We searched for the pressure that gave AlBAs2 (R3m) a mean nearest-neighbour distance of 2.0819 Å, within 0.0050 Å. The calculations used PBEsol in VASP. The available settings were 0, 5, 10, 15 and 20 GPa. No others could be used.

The search began at 15 GPa, which gave 2.1003 Å.

So far the result was too high. It is known that pressure usually brings the atoms closer together. That pointed to 20 GPa as the next setting. The run gave 2.0791 Å. That met the tolerance. The search was over after two runs.